Searching crystals of four elements for a target Debye temperature

The Debye temperature of 9 crystals of four elements is calculated one by one with GFN1-xTB in tblite until one comes within 10.00 K of 401.62 K. The table below collects the mean nearest-neighbour distance of the candidates, as found in earlier calculations.

<table>
<tr><th>candidate</th><th>structure</th><th>mean nearest-neighbour distance (Å)</th></tr>
<tr><td>Co2Ni2Si3Ge</td><td>Pm</td><td>2.34</td></tr>
<tr><td>Al2Ga3InP6</td><td>Cm</td><td>2.41</td></tr>
<tr><td>GaInAsP</td><td>P-4m2</td><td>2.49</td></tr>
<tr><td>MgZnGa4O8</td><td>F-43m</td><td>2.04</td></tr>
<tr><td>Ga5SbAs3P</td><td>Cm</td><td>2.49</td></tr>
<tr><td>Ti2VCN2</td><td>C2</td><td>1.99</td></tr>
<tr><td>Ga4SbAsP2</td><td>Amm2</td><td>2.48</td></tr>
<tr><td>Si3Ge2PbC6</td><td>P31m</td><td>1.96</td></tr>
<tr><td>Si5Ge5PbC</td><td>Cm</td><td>2.30</td></tr>
</table>

Since earlier results for crystals of four elements show that those with a larger mean nearest-neighbour distance mostly have a lower Debye temperature, the mean nearest-neighbour distance of each candidate offered a guide to where its Debye temperature would lie.

The first candidate is Ti2VCN2, and its Debye temperature comes out as 728.53 K.

With the value too high, a candidate with a larger mean nearest-neighbour distance follows. Ga4SbAsP2, whose mean nearest-neighbour distance is 2.48 Å, gives 297.77 K.

A straight line through the last two results puts the target at a mean nearest-neighbour distance of about 2.36 Å. Of the candidates left, Co2Ni2Si3Ge comes nearest (2.34 Å), and it gives 399.08 K.

The crystal therefore meets the condition, and no further candidates need to be checked.